Search over 9 crystals that contain titanium for a density of 6.84 g/cm³, within 0.09 g/cm³. One PBE calculation per candidate, run in SIESTA.

Candidates with their known mean atomic mass:

```
candidate,mean atomic mass (u)
TiNbVN3 (C2/c),38.96
Ba2SrTi3O9 (Cmmm),43.32
Ti3InC (Pm-3m),54.09
Mg4TiSiO8 (F-43m),21.51
ZrHf2TiO8 (Cmm2),52.01
HfTi (C2),113.18
TiSi2SnO8 (Cmmm),29.23
TiZn3 (Cu3Au type),61.00
TiNbV2O8 (Cmmm),30.89
```

Among crystals that contain titanium, a higher mean atomic mass has mostly gone with a higher density in earlier results. The search uses this to pick candidates. First candidate: TiNbVN3, density 6.56 g/cm³. The result is too low. Moving to a higher mean atomic mass, Ba2SrTi3O9 at 43.32 u gives 5.65 g/cm³. Ba2SrTi3O9 does not follow the trend in mean atomic mass and moves away from the target. Proceeding with the remaining candidates. To bring the value up, TiZn3 is chosen for its higher mean atomic mass (61.00 u). Result: 6.90 g/cm³. This crystal is the one that was looked for, and the search ends.